Among 9 crystals that contain zirconium, we seek one with a density of states near the Fermi level of 0.61 states/eV per atom within 0.03 states/eV per atom. The density of states near the Fermi level is calculated for one candidate at a time with BLYP in SIESTA. The crystal structures were relaxed beforehand with PBEsol. The mean atomic mass of each candidate, already known, is listed below.

| candidate | structure | mean atomic mass (u) |
|---|---|---|
| ZrAl3 | I4/mmm | 43.04 |
| ZrHfVS6 | P3m1 | 57.00 |
| ZrTiN2 | P4/mmm | 41.78 |
| ZrBr2 | fluorite | 83.68 |
| Zr3Hf | P6_3/mmc | 113.04 |
| ZrHfVO6 | P3m1 | 46.29 |
| ZrHfVSe6 | P3m1 | 88.28 |
| ZrTaC2 | C2/m | 74.05 |
| ZrAgTeSe | R3m | 101.42 |

The choice of the next candidate is informed by earlier results for crystals that contain zirconium, in which the density of states near the Fermi level tends to be higher where the mean atomic mass is higher.

The initial candidate, ZrAl3, returns a density of states near the Fermi level of 0.26 states/eV per atom. With the result too low, ZrHfVO6 is selected for its higher mean atomic mass (46.29 u). Its calculated value is 0.30 states/eV per atom. This result is too low, so a crystal with a higher mean atomic mass is chosen next: ZrHfVS6, with a mean atomic mass of 57.00 u. It gives 0.63 states/eV per atom. Its result meets the target of 0.61 states/eV per atom, so this is the crystal that was looked for.